# Search among crystals that contain silver for a wanted Fermi velocity

The question was which of 9 crystals that contain silver would give a Fermi velocity of 5.08 ×10⁵ m/s, with a tolerance of 0.40 ×10⁵ m/s. Candidates were calculated one after the other with rev-vdW-DF2 in VASP. Structural relaxation had been carried out earlier with r2SCAN, and the relaxed structures were used as given.

The table below gives the mean atomic mass of every candidate, which was known beforehand.

```
candidate   structure  mean atomic mass (u)
Cu2AgSn         P-6m2                  88.4
NbAg3      Cu3Au type                 104.1
VAg3       Cu3Au type                  93.6
CuAg           P4/nmm                  85.7
TaAg3      Cu3Au type                 126.1
InAg3           P-3m1                 109.6
Ag3W       Cu3Au type                 126.9
HfAg3      Cu3Au type                 125.5
ZrAg           P4/nmm                  99.5
```

Previous results for crystals that contain silver pointed to a lower Fermi velocity in those with a higher mean atomic mass, and this served as the guide for the search.

The first candidate was NbAg3, whose Fermi velocity came out at 1.84 ×10⁵ m/s. Since the value was too low, the next candidate had a lower mean atomic mass. This was Cu2AgSn, with a mean atomic mass of 88.4 u, and it gave 9.50 ×10⁵ m/s. From the last two results, a linear estimate pointed to a mean atomic mass of about 97.5 u. Among the remaining candidates, ZrAg was closest, with 99.5 u, and its result was 4.84 ×10⁵ m/s. This crystal met the requirement, and no further candidates were checked.